We ask what biaxial strain in the (10-10) plane brings the maximum lasting d-shell moment of MnGaRu2 (Heusler) to 2.903 μB, allowing a deviation of 0.006 μB. The answer is sought through calculations with PBEsol+DMFT in w2dynamics. It should be said that the structures were not relaxed in these calculations but had been relaxed beforehand with r2SCAN. DMFT describes the paramagnet at 600 K. It should be kept in mind that the available settings are restricted to -1.5, -0.75, 0, +0.75 and +1.5 %, and no calculation can be performed between or beyond them.

A first calculation at 0 % yields 2.838 μB. The value so far lies below the target, but one run alone does not reveal the direction in which to move, so a second is made at -1.5 %, giving 2.788 μB. Drawing a straight line through the last two points, one expects the target near +1.95 %. The run at +1.5 %, the nearest setting to this, yields 2.902 μB. This lies within the tolerance, and the search ends here.

Taken together, the runs form the sequence set out in the following table.

\begin{tabular}{lr}
\hline
strain (\%) & max. lasting moment of a d shell (μB) \\
\hline
0 & 2.838 \\
-1.5 & 2.788 \\
1.5 & 2.902 \\
\hline
\end{tabular}